Calculations in GPAW with WC give the band gap of one candidate at a time. The search covers 9 crystals that contain gallium. The target is 0.754 eV, within 0.080 eV. The structures were relaxed beforehand with r2SCAN, a different method.

The table lists the known mean atomic mass of each candidate:

```
candidate       structure  mean atomic mass (u)
GaInTeSe             P2/m                    98
Ga2InAsP2              Cc                    65
Ga2SbAs            Pmn2_1                    84
SrCaGaSbO6            I-4                    42
Al2GaIn5Sb2As6         Pm                    87
AlGaAg2Te4            I-4                   103
Ga5InSb6             P3m1                    99
Ga2SbP              P-4m2                    73
AlGaCdS4              I-4                    48
```

A rule from earlier results applies to crystals that contain gallium. Those with a higher mean atomic mass mostly have a smaller band gap. So the mean atomic mass guides the choice.

1. We start with Ga5InSb6. The result is 0.000 eV.
2. Below target, so the search turns to a lower mean atomic mass. Ga2SbAs has 84 u and gives 0.000 eV.
3. This falls short. A lower mean atomic mass should help, so Ga2InAsP2 is tried. Its mean atomic mass is 65 u, its result 0.789 eV.

The result matches 0.754 eV within the tolerance. The search among the crystals stops here.